# Biaxial strain in the (0001) plane as a control on the band gap of Ge2Sb2Te5 (P-3m1)

We sought the biaxial strain in the (0001) plane at which the band gap of Ge2Sb2Te5 (P-3m1) reached 0.261 eV to within 0.002 eV, using r2SCAN calculations in VASP. The structures had been relaxed beforehand with rev-vdW-DF2. Only the settings -3, -1.5, 0, +1.5 and +3 % were accessible to the calculations.

Starting at 0 %, we obtained 0.248 eV. As the value was too low and the direction unclear, we made a second run at -1.5 %. The result was 0.193 eV. The previous step led away from the target, so +1.5 % came next. It gave 0.256 eV.

The change was in the right direction but too small, so we went on to +3 %, which gave 0.262 eV. This met the target of 0.261 eV within the tolerance after four runs in total. Between the runs, interpolation gave about +2.75 % for exactly 0.261 eV.